## Work function of C (single layer) as a function of biaxial strain in its plane

The goal is the biaxial strain in its plane at which C (single layer) has a work function of 4.158 eV, to within 0.009 eV. Runs use TPSS in VASP. Only the settings -1, -0.5, 0, +0.5 and +1 % are available for runs.

At 0 %, the calculation gives 4.140 eV. That is too low, and one run does not show which way to go, so a second run is made at -1 %. It gives 4.051 eV.

This step increased the distance to the target, so we try +0.5 % instead and get 4.184 eV. Between 0 % and +0.5 % there is no further setting, and the target 4.158 eV lies between their results. Neither is within the tolerance. The closest result is 4.140 eV, from 0 %. Interpolating linearly, the target would be met at about +0.20 %.

All runs from this page are collected below in the order they were carried out.

| strain (%) | work function (eV) |
|---|---|
| 0 | 4.140 |
| -1 | 4.051 |
| 0.5 | 4.184 |